Calculations with WC in SIESTA 5.4.2 determine the mean nearest-neighbour distance of 12 crystals of space group R-3m, one at a time, until one comes to 2.984 Å, within 0.030 Å. The table lists the known mean atomic mass of every candidate.

<table>
<tr><th>candidate</th><th>mean atomic mass (u)</th></tr>
<tr><td>Zr2TiNb2N5</td><td>48.6</td></tr>
<tr><td>Sn2SeO3</td><td>60.7</td></tr>
<tr><td>Ca2Pt3O8</td><td>61.0</td></tr>
<tr><td>CsLaCl4</td><td>68.9</td></tr>
<tr><td>ZrTaSi2</td><td>82.1</td></tr>
<tr><td>KBiO2</td><td>70.0</td></tr>
<tr><td>RbBiO2</td><td>81.6</td></tr>
<tr><td>NaBiO2</td><td>66.0</td></tr>
<tr><td>K2LiLuCl6</td><td>47.3</td></tr>
<tr><td>GaInBi2</td><td>150.6</td></tr>
<tr><td>Bi</td><td>209.0</td></tr>
<tr><td>AgBiS2</td><td>95.2</td></tr>
</table>

Earlier results for crystals of space group R-3m show that those with a higher mean atomic mass mostly have a larger mean nearest-neighbour distance. This trend guided the choice of candidates. The first candidate is KBiO2, with a mean nearest-neighbour distance of 2.524 Å. Since the value is below the target, GaInBi2 is chosen for its higher mean atomic mass of 150.6 u. Its result is 3.004 Å. This crystal meets the target of 2.984 Å, so the search stops here.